# Screening crystals that contain hafnium for a target formation energy

The aim here is to find which of 11 crystals that contain hafnium has a formation energy of -1.0489 eV/atom within 0.1000 eV/atom, calculating the formation energy with SevenNet-0 in SevenNet for one candidate at a time.

Each candidate's mean atomic mass, available before the search, appears in the table below.

| candidate | structure | mean atomic mass (u) |
|---|---|---|
| Zr2HfN3 | C2/m | 67.16 |
| HfRuSn2O6 | C2/m | 61.30 |
| ZrHf6C7 | R-3m | 89.02 |
| ZrHf2SnO8 | Pmm2 | 57.91 |
| Hf4Co7Ge6 | Im-3m | 91.90 |
| Zr2HfTiO8 | Cm | 44.73 |
| Zr6Hf4VAlN12 | C2 | 62.80 |
| HfAlC2 | R-3m | 57.37 |
| Hf2Nb3N5 | I4/mmm | 70.57 |
| BaSrHfSnO6 | P4/nmm | 61.81 |
| Hf2Ag | I4/mmm | 154.95 |

The choice of candidates was guided by a trend seen earlier for crystals that contain hafnium: where the mean atomic mass is higher, the formation energy is mostly higher as well.

The first candidate is Zr2HfTiO8, whose formation energy comes out as -3.3291 eV/atom.

Being too low, the result leads to Hf4Co7Ge6, a candidate with a higher mean atomic mass of 91.90 u. Its calculation gives -0.6193 eV/atom.

A linear estimate based on the last two results suggests a mean atomic mass of about 84.42 u. The nearest remaining candidate is ZrHf6C7, at 89.02 u, with a result of -0.9816 eV/atom.

This is the crystal the search was looking for, so no further candidates were examined.